Among 9 crystals that contain boron, I searched for one with a formation energy of -0.34 eV/atom, to within 0.02 eV/atom, calculating candidates one by one with RPA@r2SCAN in VASP. The geometries come from an earlier relaxation with HSE06. The mean atomic mass is already known for every candidate and is listed below.

```
candidate        mean atomic mass (u)
GaBN2 (R3m)                        27
B4As3P (Cm)                        37
ScBN2 (R3m)                        21
B4As3N (P-43m)                     35
B4AsP3 (Cm)                        26
LiAgB2S4 (I-4)                     33
B2AsP (Cm)                         32
GaB3N4 (P-43m)                     20
B8SbAsP6 (Amm2)                    29
```

The choice is guided by earlier results for crystals that contain boron, where a higher mean atomic mass has mostly come with a higher formation energy.

The first candidate is B2AsP, and its formation energy comes out as -0.31 eV/atom. To bring the value down I go to a lower mean atomic mass: B8SbAsP6 at 29 u gives -0.33 eV/atom. The result is close enough to -0.34 eV/atom, which makes this the crystal I was after.